# Looking for the pressure that gives TaSe2 (R3m) the wanted lattice parameter a

We want the lattice parameter a of TaSe2 (R3m) at 3.43 Å, within 0.01 Å, and need the pressure that gets us there. Method: rev-vdW-DF2, program: CP2K 2026.2. The available settings are limited to 0, 2, 4, 6 and 8 GPa, and the answer must be sought among these.

First run at 8 GPa: 3.36 Å. The value so far is too low. Since pressure usually shortens the lattice parameters, the next run uses 4 GPa, which gives 3.40 Å. Still not there, though the direction is right. At 2 GPa we get 3.43 Å. This falls within the tolerance of the target, and the search ends after three runs.